### Search among films with (010) faces for a prescribed ionisation energy

Which of 11 films with (010) faces has an ionisation energy of 6.089 eV within 0.050 eV? To answer this, the ionisation energy was calculated candidate by candidate using PBEsol in GPAW.

The candidates and their band gaps, as obtained in earlier calculations, are as follows.

| candidate | crystal structure | film | band gap (eV) |
|---|---|---|---|
| AlH3(010) | Pnnm | 3.7 Å | 3.1 |
| VNiTe4(010) | P2_1/m | 3.6 Å | 0.2 |
| AlGa2SbAs2(010) | Imm2 | 10.3 Å | 0.5 |
| Al6Sb3AsP2(010) | Cm | 18.6 Å | 0.4 |
| Al2In3SbP4(010) | Cm | 8.2 Å | 1.2 |
| SrCaH4(010) | Pmc2_1 | 13.9 Å | 2.8 |
| Au2S3(010) | Fdd2 | 7.1 Å | 0.4 |
| LiAsSe2(010) | Cc | 10.8 Å | 0.8 |
| Al2GaP3(010) | Imm2 | 17.4 Å | 1.1 |
| Mg2SeS(010) | Pmmn | 5.3 Å | 2.4 |
| Na2SO4(010) | Fddd | 7.3 Å | 4.3 |

For films with (010) faces, earlier results indicate that the ionisation energy tends to be higher when the band gap is larger. This was used to select the next candidate. For Mg2SeS(010), the first candidate, the calculated ionisation energy is 5.324 eV. Since the value falls short of the target, Na2SO4(010) was taken next because of its larger band gap of 4.3 eV. The result is 6.336 eV. To lower the result, a candidate with a smaller band gap was selected: AlH3(010), with 3.1 eV. It gives 6.089 eV. The result matches the target of 6.089 eV within the tolerance, so this is the crystal sought.